### PtSnTe4 (P2/m): choosing the biaxial strain in the (010) plane to obtain a given volume per atom

For PtSnTe4 (P2/m), the aim is a volume per atom of 26.80 Å³, within 0.06 Å³, and the quantity to be varied is the biaxial strain in the (010) plane. The calculations were carried out at the rev-vdW-DF2 level in VASP. Calculations are, however, available only at -3, -2, -1 and 0 %, so the answer must be drawn from these settings alone.

At 0 %, the calculation yields 27.92 Å³. Because stretching a crystal usually gives it more volume, a value that is too high indicates which side of the range to explore. The next run, at -2 %, yields 27.18 Å³.

A linear estimate from the last two points places the target near -3.0 %, so the next run is at -3 %, the closest setting available. It gives 26.81 Å³. The target of 26.80 Å³ is thereby met to within the tolerance, and the search stops here.

All the runs discussed in this section are collected below, in order of execution.

| strain (%) | volume per atom (Å³) |
|---|---|
| 0 | 27.92 |
| -2 | 27.18 |
| -3 | 26.81 |